**Matching a wanted maximum zone-centre phonon frequency without LO shift among crystals that contain antimony**

We look for a crystal among 11 crystals that contain antimony with a maximum zone-centre phonon frequency without LO shift of 662.0 cm⁻¹, to within 10.0 cm⁻¹. Each run covers one candidate, with PBEsol in the unnamed code. The mean nearest-neighbour distance of each candidate is known from earlier calculations:

```
candidate   structure  mean nearest-neighbour distance (Å)
Al3InSb4         Amm2                                2.681
K2SrCdSb2      Pmc2_1                                3.159
ScSbO4          P-4m2                                2.035
Ga7Sb6As          R3m                                2.601
In2BSb3          Imm2                                2.466
Al4SbAs3         Amm2                                2.484
Al2GaSbAs2       P3m1                                2.488
V2AgSb3         P-4m2                                2.769
AlGa2InSb4       P3m1                                2.677
AlGaIn4Sb6       P3m1                                2.747
Ni4Sn2BiSb     I4/mmm                                2.581
```

Earlier results for crystals that contain antimony show that those with a larger mean nearest-neighbour distance mostly have a lower maximum zone-centre phonon frequency without LO shift. This guides the choice. Ni4Sn2BiSb comes first and gives 203.6 cm⁻¹. The result is below the target, so the next candidate has a smaller mean nearest-neighbour distance. ScSbO4, at 2.035 Å, gives 666.9 cm⁻¹. This crystal fits the target within tolerance, so the search stops here.